## Finding the pressure that gives Na2CuCl3 (P-3m1) a chosen band gap

For Na2CuCl3 (P-3m1), the question is which pressure brings the band gap to 3.553 eV, within 0.060 eV. Runs with LAK in VASP 6.6.1 settle it. The geometry of each crystal comes from an earlier relaxation with PBEsol, which is a different method from the one used here. Calculations are available only at the following settings: 0, 3, 6 and 12 GPa.

The search starts at 0 GPa, where the calculation gives 2.401 eV. Because the opening run used a setting at the end of the range and fell short, every remaining candidate lies on a single side of it. We take 3 GPa next and obtain 2.755 eV.

A straight line through the last two points meets the target at about 9.8 GPa. The nearest available setting, 12 GPa, yields 3.581 eV. The result meets the target of 3.553 eV within the tolerance, which ends the search after three runs.